Screening crystals that contain aluminium for a given shear modulus

One candidate at a time, r2SCAN+D3(BJ) calculations in VASP 6.6.1 give the shear modulus of 11 crystals that contain aluminium, until one reaches 50.52 GPa within 1.00 GPa. Previous calculations supply the following values of volume per atom:

| candidate | structure | volume per atom (Å³) |
|---|---|---|
| Al3InSe4 | Cm | 25.91 |
| AlInTe2 | P-6m2 | 33.62 |
| Al4Ga2Sb3As2P | Pm | 25.16 |
| Al2TeSe | R3m | 28.00 |
| AlGaInSb3 | P3m1 | 30.68 |
| Al3GaSb2As2 | Amm2 | 25.64 |
| AlP | zinc blende | 20.23 |
| Al4PN3 | P-43m | 12.44 |
| AlGaIn2As4 | Pmm2 | 25.15 |
| Al2TeSe | P6_3mc | 28.01 |
| Al3GaSb2P2 | P-4m2 | 24.17 |

Earlier results for crystals that contain aluminium show that those with a larger volume per atom mostly have a lower shear modulus. This guides the choice among the candidates. First comes Al3InSe4, whose shear modulus is 17.70 GPa. Since the value falls short of the target, Al4PN3 follows, with a smaller volume per atom of 12.44 Å³. It yields 96.05 GPa. Based on a straight line through the last two values, the target lies at a volume per atom of approximately 20.27 Å³. The closest candidate not yet calculated is AlP, at 20.23 Å³, and its result is 52.24 GPa. The last value is too high. A larger volume per atom points to Al3GaSb2P2, at 24.17 Å³, which gives 40.82 GPa. No crystal meeting the condition was found in four runs. Taken together with the guiding rule, the results narrow the wanted volume per atom to the interval between 20.23 Å³ and 24.17 Å³. The untried candidates all lie outside it, so the search ends. The closest value obtained was 52.24 GPa, for AlP.